# Search among crystals of space group P-6m2 for a crystal with a given band gap

The aim is to find, among 10 crystals of space group P-6m2, a crystal whose band gap is within 0.200 eV of 1.425 eV. Each candidate is calculated in turn with PBE0 in VASP 6.6.1. All crystal structures were relaxed beforehand with rev-vdW-DF2.

The known mean atomic mass of the candidates is as follows:

```
candidate  mean atomic mass (u)
WMoS4                     68.01
AlBN2                     16.45
Al2PN                     24.74
MoTeSe                   100.84
Al2PBr                    41.21
B2SbN                     39.35
CaInH2N                   34.18
WMoSe4                    99.28
BN                        12.41
WMoSe2S2                  83.64
```

Earlier results for crystals of space group P-6m2 show that those with a higher mean atomic mass mostly have a smaller band gap, which guides the choice.

The first candidate, BN, gives 6.445 eV. The value exceeds the target, so WMoSe4, with a higher mean atomic mass of 99.28 u, comes next and gives 2.129 eV. This is too high, so a crystal with a higher mean atomic mass follows: MoTeSe (100.84 u), which gives 1.550 eV. It is thus the crystal sought, identified after three runs.